**Tuning the mean nearest-neighbour distance of IrO2 (rutile) by biaxial strain in the (001) plane**

This section determines the biaxial strain in the (001) plane for which IrO2 (rutile) has a mean nearest-neighbour distance of 1.937 Å, with a tolerance of 0.003 Å. The calculations were done with the unnamed plane-wave code at the PBEsol level. Calculations are available only at the following settings: -2.4, -1.2, 0, +1.2 and +2.4 %.

Run 1 at 0 % gives 1.953 Å.

Stretching a crystal usually moves its atoms apart, and the value so far is too high. The next run accordingly uses −2.4 % and yields 1.923 Å.

A linear estimate from the last two points puts the target near −1.3 %. The run at −1.2 %, the closest available setting, gives 1.938 Å.

The deviation from the target is within the tolerance, which ends the search.